The question is which pressure brings the density of Ni6Si2Ge (P-6) to 8.153 g/cm³, within 0.040 g/cm³. Calculations with PBE in VASP answer it. The set of possible settings is limited to 0, 5, 10, 15 and 20 GPa.

First setting: 0 GPa. Result: 7.715 g/cm³. So far the result is too low. Since pressure raises the density, the next setting is 5 GPa. It gave 7.928 g/cm³.

Fitting a straight line to the last two points puts the target at about 10.3 GPa. The run at 10 GPa, the nearest option, gives 8.128 g/cm³. This meets the target of 8.153 g/cm³ within the tolerance. The search stops after three runs.